# The density of states near the Fermi level of crystals that contain tantalum: picking a crystal that meets a target

Our goal is a crystal with a density of states near the Fermi level of 0.286 states/eV per atom, allowing 0.020 states/eV per atom either way. There are 15 crystals that contain tantalum to choose from, and each calculation, done with HISS in the unnamed code, covers one of them. A relaxation with r2SCAN provided the crystal structures for these calculations. The table below gives the mean atomic mass of each candidate, which is known beforehand.

```
candidate   structure  mean atomic mass (u)
Ta2NbWSi4        Pmm2                 93.87
TiTaAl6        P4/mmm                 48.84
Ti2Ta3         I4/mmm                127.72
Ta2Nb2VN5       P-6m2                 66.87
ZrTa3Al2C2       P3m1                 89.01
Ta8Pd          I4/mmm                172.67
Ta3WMo2        P4/mmm                153.10
TaAl6Cu        P4/mmm                 50.80
Ti2Ta2VN5       P-6m2                 57.86
TaSiGe           F222                 93.89
Zr2TaGe2       P4/mbm                101.73
MgTaPt2        P4/mmm                148.85
TaAu           P4/nmm                188.96
Mg2TaPt3       P4/mmm                135.80
Ti3Ta3Si4        Amm2                 79.88
```

For crystals that contain tantalum, earlier results show the mean atomic mass and the density of states near the Fermi level mostly rising together, so a higher mean atomic mass suggests a higher density of states near the Fermi level. That guides our choice. As a first try we take Ti3Ta3Si4. The calculated density of states near the Fermi level is 0.240 states/eV per atom. Being below the target, the result points to a higher mean atomic mass. For ZrTa3Al2C2 (mean atomic mass 89.01 u), the calculation gave 0.269 states/eV per atom. So this crystal is the one we were looking for.